For SiS2 (P3_221), the pressure is varied until the minimum direct gap equals 2.84 eV within 0.01 eV. All runs use r2SCAN in the unnamed code. No settings other than 0, 1.5, 3 and 4.5 GPa are available for runs.

The first run is made at 1.5 GPa. Result: 2.93 eV.
The value is too high, and the direction to go is not yet clear. A second run at 0 GPa gives 3.02 eV.
A straight line through the last two runs reaches the target at about 3.0 GPa. The nearest available setting, 3 GPa, gives 2.83 eV.
This is close enough to the target. The search was completed in three runs.